For ZrTi2VN4 (P2/m), the biaxial strain in the (010) plane is changed until the density comes to 6.18 g/cm³, within 0.02 g/cm³. Method: PET-OMat-S. Program: UPET. Runs are available only at -2, -1, 0, +1 and +2 %.

Run 1 at 0 % gives 6.03 g/cm³. The value is too low, and stretching a crystal usually lowers its density. So −1 % comes next. It gives 6.11 g/cm³. A straight line through the two latest runs meets the target at about −1.9 %. At −2 %, the nearest setting, the run gives 6.19 g/cm³. This is within the tolerance. The search ends.

The table below gives every run described above, in order.

```
strain (%),density (g/cm³)
0,6.03
-1,6.11
-2,6.19
```